Selection of a crystal by maximum gap near the Fermi level from point defects in crystals that contain aluminium

Which of 12 point defects in crystals that contain aluminium has a maximum gap near the Fermi level of 2.7 eV, within 0.1 eV? The maximum gap near the Fermi level is calculated with PBEsol in Quantum ESPRESSO 7.5, one candidate at a time. Known values of the distance to the site's neighbours, from previous calculations, for all candidates:

| candidate | crystal structure | defect | mean distance to neighbours (Å) |
|---|---|---|---|
| Al5GaN6 | P31m | 6.67% Cd | 2.159 |
| Al5In3Sb8 | Pm | Te-doped, cell of 32 atoms | 2.804 |
| Al2GaN3 | I4/mmm | S-doped, cell of 30 atoms | 2.272 |
| TaAlO4 | Cmmm | Ti-doped, cell of 24 atoms | 1.955 |
| ScAlGa2N4 | P-42m | Pb-doped, cell of 32 atoms | 2.289 |
| AlGa2In3P6 | P3m1 | Cd-doped, cell of 36 atoms | 2.532 |
| AlBPN | R3m | Si-doped, cell of 28 atoms | 1.955 |
| AlAgO2 | P6_3/mmc | 6.25% S | 2.245 |
| ScAl3N4 | P3m1 | Si-doped, cell of 32 atoms | 1.800 |
| ScAlO3 | R3c | Mg-doped, cell of 40 atoms | 2.045 |
| AlN | zinc blende | As-doped, cell of 32 atoms | 2.258 |
| AlP | zinc blende | Ga-doped, cell of 32 atoms | 2.364 |

The search is guided by earlier results for point defects in crystals that contain aluminium, in which a larger distance to the site's neighbours mostly came with a smaller maximum gap near the Fermi level. Run 1: Mg-doped ScAlO3, with a maximum gap near the Fermi level of 4.7 eV. Too high. A crystal with a larger distance to the site's neighbours is chosen, Cd-doped AlGa2In3P6 (2.532 Å), and gives 0.6 eV. A straight line through the last two results puts the target at a distance to the site's neighbours of about 2.283 Å. Of the remaining candidates, Pb-doped ScAlGa2N4 comes nearest (2.289 Å) and gives 1.4 eV. The value is too low. The candidate Al5GaN6 with 6.67% Cd has a smaller distance to the site's neighbours, 2.159 Å, and its result is 3.0 eV. A straight line through the two latest results gives a distance to the site's neighbours of about 2.183 Å. AlAgO2 with 6.25% S comes nearest with 2.245 Å, and its result is 1.5 eV. No match was found in this search. Based on the computed values and the rule used to pick candidates, the crystal sought should have its distance to the site's neighbours between 2.159 Å and 2.245 Å. The untried candidates all lie outside this range. Al5GaN6 with 6.67% Cd came closest, with 3.0 eV.